**Matching a required volume per atom within crystals of space group R-3m that contain hydrogen**

The search covers 9 crystals of space group R-3m that contain hydrogen and seeks a volume per atom of 22.944 Å³, within 0.700 Å³. The volume per atom of each candidate is calculated separately with PBE in the unnamed code.

The candidates and their known mean atomic mass are listed in the table below.

```
candidate  mean atomic mass (u)
Mo3H                       72.2
NaH2                        8.3
Al2H                       18.3
KH2                        13.7
LiH2                        3.0
RbH2                       29.2
Be2H3                       4.2
Tl3H2                     123.0
Sn5H                       99.1
```

Among crystals of space group R-3m that contain hydrogen, a higher mean atomic mass mostly goes with a larger volume per atom, according to earlier results. The search makes use of this.

The search starts with Mo3H, whose volume per atom comes out as 14.693 Å³.

Because the result is too low, Tl3H2 is calculated next. Its mean atomic mass of 123.0 u is higher, and it yields 23.249 Å³.

This is the crystal that was looked for, and the search ends.